## How I found the strain along [110] under uniaxial stress for a chosen mean nearest-neighbour distance in Cu2Au (I4/mmm)

I wanted to find the strain along [110] under uniaxial stress at which Cu2Au (I4/mmm) has a mean nearest-neighbour distance of 2.5374 Å, give or take 0.0006 Å, and used PBEsol in VASP to get there. My runs are limited to -1, -0.5, 0, +0.5 and +1 %, with nothing in between.

At 0 % the first calculation gives 2.5355 Å. The result so far is too low, and stretching a crystal usually moves its atoms apart. That points to +1 %, and the run there gave 2.5377 Å. That meets the target within the tolerance, after two runs. An interpolation between the runs puts the exact value of 2.5374 Å at about +0.864 %.